This record addresses the following question: which of 12 crystals that contain aluminium has a minimum direct gap of 3.740 eV, within 0.090 eV? The minimum direct gap is calculated for one candidate at a time with AM05 in SIESTA. The table below lists, for each candidate, the mean nearest-neighbour distance obtained in earlier calculations.

| candidate | structure | mean nearest-neighbour distance (Å) |
|---|---|---|
| Al2GaInP4 | P-4m2 | 2.4028 |
| La5AlO9 | P3m1 | 2.3108 |
| YAl4N5 | I4/mmm | 1.9898 |
| Al5AsP4 | R3m | 2.3872 |
| Al4C3 | R-3m | 1.9735 |
| AlGaIn2As4 | P-42m | 2.5307 |
| Al3GaSb4 | Cm | 2.6750 |
| Al2SbP | P-4m2 | 2.4864 |
| AlGaO3 | R3c | 1.8936 |
| AlSb | P4_2/mnm | 2.6704 |
| Al2GaInSb4 | P-4m2 | 2.7007 |
| Al6GaAs6P | Cm | 2.4468 |

Earlier results for crystals that contain aluminium show that those with a larger mean nearest-neighbour distance mostly have a smaller minimum direct gap. This guides the choice of the next candidate.

The search starts with YAl4N5, which gives 0.507 eV. Since the result is below target, AlGaO3 is chosen for its smaller mean nearest-neighbour distance of 1.8936 Å. It gives 3.797 eV. With this result the target of 3.740 eV is met within the tolerance, and this crystal is therefore the answer.